Finding the biaxial strain in the (010) plane that gives SiGe2Sn (Pmm2) a desired density

At which biaxial strain in the (010) plane does the density of SiGe2Sn (Pmm2) come to 4.729 g/cm³, within a tolerance of 0.006 g/cm³? To answer this, a series of GFN1-xTB calculations was run in tblite 0.8.0. Calculations are available only at -3, -2, -1 and 0 %, so the answer can be given only in terms of these settings.

The search begins at −3 %, where the calculation yields 4.853 g/cm³. It is established that stretching a crystal usually lowers its density. As the value found up to this point is too high, the search continued at −1 %, where the calculation gave 4.775 g/cm³. A linear estimate based on the last two runs puts the target near +0.2 %. Since the closest setting available is 0 %, the run is made there, with a result of 4.728 g/cm³. Since this agrees with the target of 4.729 g/cm³ within the tolerance, no further runs are needed.

For reference, the table that follows lists every run discussed so far, arranged in the sequence in which it was performed.

| strain (%) | density (g/cm³) |
|---|---|
| −3 | 4.853 |
| −1 | 4.775 |
| 0 | 4.728 |